Using PBEsol in CP2K 2026.2, we calculate the mean nearest-neighbour distance of 11 crystals of four elements one by one until a value of 2.1967 Å, within 0.0400 Å, is found. Before the search begins, the mean atomic mass is known for all candidates. The values are listed below.

```
candidate   structure  mean atomic mass (u)
TiCo2PtSi4         Pm                 59.14
Ti2SnPbO6        P4mm                 51.76
PtRuSiGe         P2_1                 99.22
CoPtRuSi6        I4mm                 58.18
ZrHfTi2N4      P4/mmm                 52.68
Cd2Pb3SeS4        R3m                105.36
CsCSN            Pnma                 47.75
Ti2SiPbO6        P4mm                 42.70
HfZn2SiO6          R3                 43.33
Rb2SnPbCl6       P4/m                 70.95
Al2B2SbN3        Amm2                 29.92
```

We know from earlier results that, within crystals of four elements, a higher mean atomic mass usually comes with a larger mean nearest-neighbour distance, and we let this guide the choice.

1. The search opens with CsCSN, which gives 1.8033 Å.
2. To raise the value, the next candidate is TiCo2PtSi4, with a higher mean atomic mass, namely 59.14 u. Its result is 2.3317 Å.
3. If the value changed linearly with the mean atomic mass, the target would lie at about 56.23 u. Of the candidates still open, CoPtRuSi6 (58.18 u) is the closest, and it gives 2.3733 Å.
4. Contrary to the rule of thumb, CoPtRuSi6 takes us further from the target. The mean atomic mass evidently does not decide the matter alone, and we continue. We are above the target, so a crystal with a lower mean atomic mass comes next. For Ti2SnPbO6, with 51.76 u, the value is 1.9891 Å.
5. Drawing a straight line through the last two results, we expect the target near a mean atomic mass of 55.23 u. The closest remaining candidate is ZrHfTi2N4 (52.68 u), which yields 2.1806 Å.

This value lies within the tolerance of the target, so this crystal is the one we were looking for.